## On the share of Ga replaced by Al required for a given band gap of GaInSe2 (Cm)

At what share of Ga replaced by Al does the band gap of GaInSe2 (Cm) reach 0.83 eV, to within 0.02 eV? This question is addressed here by calculations with LDA in GPAW 26.7.0. The crystal structures had been relaxed beforehand with PBE+D3(BJ). The set of settings at which calculations were possible is limited to 0, 33.3, 66.7 and 100 %.

The search begins at 100 %, where the value obtained is 1.05 eV. A value that is too high at an extreme setting leaves only one direction open. Accordingly, 66.7 % was examined next, and it gave 0.92 eV. A straight line through the preceding two runs meets the target at approximately 44 %. Since 33.3 % is the nearest setting available, the calculation is made there, giving 0.82 eV. Since this agrees with the target of 0.83 eV to within the tolerance, the search concludes after three runs.